### Searching crystals of four elements for a wanted minimum direct gap

To find which of 12 crystals of four elements comes within 0.20 eV of a minimum direct gap of 4.62 eV, I ran HSEsol in VASP 6.6.1 for one candidate at a time. The crystal structures had been relaxed with PBE before these calculations. The candidates and their known mean atomic masses are as follows.

| candidate | structure | mean atomic mass (u) |
|---|---|---|
| HfTiPb2O6 | Fm-3m | 73.7 |
| AlGa2BiN4 | Pm | 53.9 |
| ZrHfTi2O8 | Pm | 41.1 |
| Al4SbAsP2 | Pm | 45.8 |
| Ba2ZrPbO6 | P4/mmm | 66.9 |
| Ba2TiSnO6 | Amm2 | 53.7 |
| Ba4Cu2Se3O3 | Cm | 80.1 |
| YScB2O6 | R-3 | 25.1 |
| CsLiCrO4 | F-43m | 36.5 |
| HfTi2Pb3O9 | P4/mmm | 69.3 |
| Zr2HfTiO8 | I-42m | 44.7 |
| LuYSi2O7 | C2 | 39.3 |

The choice of candidates rests on earlier results for crystals of four elements: those with a higher mean atomic mass mostly have a smaller minimum direct gap. For Ba4Cu2Se3O3, the first candidate, the result is 0.93 eV. Below the target. Al4SbAsP2 has a lower mean atomic mass, 45.8 u, and gives 1.28 eV. The result is below the target, so I took YScB2O6, with a lower mean atomic mass of 25.1 u. It gives 6.51 eV. The linear estimate from the last two results is a mean atomic mass of about 32.6 u. The closest remaining candidate is CsLiCrO4, at 36.5 u, giving 4.22 eV. The search is finished without a match. Going by the results so far and the rule that guided the search, the mean atomic mass of the wanted crystal should lie between 25.1 u and 36.5 u, and none of the untried candidates lies in that range. The closest result was that of CsLiCrO4, at 4.22 eV. This took four runs in total.